We looked for the strain along [100] under uniaxial stress that brings the density of WSO (Cmmm) to 9.030 g/cm³ (tolerance 0.010 g/cm³), calculating with PBEsol in GPAW 26.7.0. Only -1, 0, +1 and +2 % can be used as settings for the runs.

At +2 % the result is 9.007 g/cm³. So far the result is too low, and stretching a crystal usually lowers its density. That points to 0 %, which gives 9.110 g/cm³. Between 0 % and +2 % the target must be crossed, so +1 % comes next. It gives 9.063 g/cm³. The target of 9.030 g/cm³ is bracketed by +1 % and +2 %, which sit next to each other among the settings. Neither result is within the tolerance. +2 % is the nearer, at 9.007 g/cm³, and a straight line between the two reaches the target at about +1.6 %.